This search looked for the biaxial strain in the (001) plane at which Al4Co2PtRu (Cmmm) had a volume per atom of 12.402 Å³, within 0.009 Å³. All runs used PBEsol in VASP. Runs were limited to -1.5, -1, -0.5 and 0 %, and the answer was sought among these settings only.

At 0 %, the first calculation gave 12.461 Å³. The next setting followed from physics: stretching a crystal usually gives it more volume. As the value was too high, we ran -0.5 %, which gave 12.402 Å³. The value fell within the tolerance around the target of 12.402 Å³, which ended the search.